Crystals of space group R3m that contain germanium: crystal with a given band gap

Target: a band gap of 0.58 eV within 0.08 eV. Candidates: 8 crystals of space group R3m that contain germanium. Calculations: TPSS, VASP 6.6.1, one at a time. Values of volume per atom from earlier calculations are as follows.

| candidate | volume per atom (Å³) |
|---|---|
| Si3Ge | 21.01 |
| Si2GeN4 | 8.87 |
| HfSi4GeN8 | 9.53 |
| Si4GePbN8 | 9.81 |
| SiGeSn2 | 28.73 |
| SiGe3 | 22.75 |
| GeC | 12.36 |
| Si6Ge7Sn | 22.86 |

The choice is guided by earlier results for crystals of space group R3m that contain germanium, in which those with a larger volume per atom mostly have a smaller band gap.

For GeC, the first candidate, the band gap is 1.89 eV.

Too high, so a crystal with a larger volume per atom is next: SiGe3, with volume per atom 22.75 Å³. It gives 0.33 eV.

Linear estimate from the last two results: volume per atom about 21.08 Å³. Closest remaining candidate: Si3Ge, at 21.01 Å³. Result: 0.57 eV.

This crystal is the one sought, and the search ends.